Biaxial strain in the (001) plane and the density of KLaZrTiO6 (I-4)

For KLaZrTiO6 (I-4), the biaxial strain in the (001) plane is varied until the density lies within 0.02 g/cm³ of 5.28 g/cm³. The density at each setting is calculated with PBEsol in CP2K 2026.2. Runs are available only at -1.5, 0, +1.5 and +3 %.

Run 1 at 0 %: 5.38 g/cm³. The current value is too high, and stretching a crystal usually lowers its density. This points to +3 % as the next setting. It gives 5.17 g/cm³. From the last two runs, a straight line places the target at roughly +1.4 %, so the nearest available setting, +1.5 %, is run next and gives 5.27 g/cm³. This meets the target of 5.28 g/cm³ within the allowed deviation. No further runs are needed.